I wanted to find the strain along [001] under uniaxial stress at which SrWO4 (I4_1/a) has an effective electron mass of 2.89 mₑ, give or take 0.01 mₑ, and used PBEsol in VASP to get there. The only settings I can do runs at are 0, +1.2, +2.4 and +3.6 %.

I started at 0 % and got 2.92 mₑ. With the first run placed at one end of the range of settings and its result too high, all remaining candidates lie on a single side. Among them, +2.4 % comes next, and it gives 2.87 mₑ. Linearly, the last two runs point to about +1.4 %. I used +1.2 %, the nearest available setting, which comes out at 2.90 mₑ. Since this is within the tolerance, I ended the search here.